Which of 11 crystals of the Cu3Au type has a density of states near the Fermi level of 1.619 states/eV per atom, within 0.030 states/eV per atom? We answer this by calculating the density of states near the Fermi level of one candidate after another with LAK in VASP. Structural relaxation had been carried out with PBE before the present calculations.

For each candidate, the mean atomic mass is available in advance, as listed below.

| candidate | mean atomic mass (u) |
|---|---|
| VAg3 | 93.64 |
| TaAg3 | 126.14 |
| NiPd3 | 94.49 |
| Ni3Pt | 92.79 |
| FeNi3 | 57.98 |
| NiCu3 | 62.33 |
| GaFe3 | 59.31 |
| Al3Ni | 34.91 |
| Fe3Pt | 90.65 |
| Fe3Co | 56.62 |
| Ni3Au | 93.26 |

Among crystals of the Cu3Au type, a higher mean atomic mass mostly goes with a higher density of states near the Fermi level, according to earlier results. The search uses this trend. As the first candidate, Ni3Pt has a density of states near the Fermi level of 1.113 states/eV per atom. Since the result falls short of the target, the next candidate has a higher mean atomic mass. This is TaAg3 (126.14 u), which gives 1.638 states/eV per atom. This crystal is therefore the one sought, found after two runs.